A crystal with the chosen maximum zone-centre phonon frequency without LO shift among crystals of space group Cmmm

Among 8 crystals of space group Cmmm, which one reaches a maximum zone-centre phonon frequency without LO shift of 357.73 cm⁻¹, to within 10.00 cm⁻¹? Candidates are calculated one by one with SevenNet-0 in SevenNet. Below, the candidates are listed with their mean nearest-neighbour distance, taken from earlier calculations.

```
candidate,mean nearest-neighbour distance (Å)
CoNiRu2Si4,2.4848
NbSO,2.1957
Na3TaNb2O9,2.1616
TiIr3O8,1.9766
TaV2MoO8,1.9878
YRu2ReSi2,2.5696
NbTeO,2.2677
NbSeO,2.2243
```

Among crystals of space group Cmmm, the mean nearest-neighbour distance and the maximum zone-centre phonon frequency without LO shift have mostly moved in opposite directions in earlier results: where the mean nearest-neighbour distance is larger, the maximum zone-centre phonon frequency without LO shift is usually lower. The search uses this as a guide.

The first candidate is Na3TaNb2O9, and its maximum zone-centre phonon frequency without LO shift comes out as 882.56 cm⁻¹.

Above target. The next choice is YRu2ReSi2, with a larger mean nearest-neighbour distance of 2.5696 Å, giving 357.13 cm⁻¹.

The search is complete after two runs, since this crystal is the one that was looked for.